We looked for a formation energy of −0.416 eV/atom, within 0.090 eV/atom, among 12 crystals that contain ruthenium. One candidate at a time was calculated with r2SCAN in VASP.

The table below lists the mean nearest-neighbour distance of each candidate, taken from earlier calculations.

\begin{tabular}{lrr}
\hline
candidate & structure & mean nearest-neighbour distance (Å) \\
\hline
RuGe2 & Cmce & 2.528 \\
HfTi4RuC2N4 & C2 & 2.097 \\
RhRu3 & Cu3Au type & 2.681 \\
NaLaRu2O6 & P4/mmm & 2.104 \\
TaAlCoRu & P4mm & 2.597 \\
KLaRu2O6 & Imm2 & 2.080 \\
Tl3Ru & P4\_2/mnm & 2.737 \\
RuW & Imma & 2.623 \\
Sr2RuBiO6 & Fm-3m & 2.180 \\
TiRuMo2CN & Imm2 & 2.041 \\
Al2CoRu & P4/mmm & 2.509 \\
PtRuSiGe & Pmn2\_1 & 2.447 \\
\hline
\end{tabular}

Among crystals that contain ruthenium, a larger mean nearest-neighbour distance mostly goes with a higher formation energy, according to earlier results. We use this to guide the search.

The first candidate was NaLaRu2O6, with a formation energy of −1.947 eV/atom. To raise the result, the next candidate needed a larger mean nearest-neighbour distance. TaAlCoRu, with 2.597 Å, gave −0.485 eV/atom. It is therefore the crystal that was looked for. The search required two runs.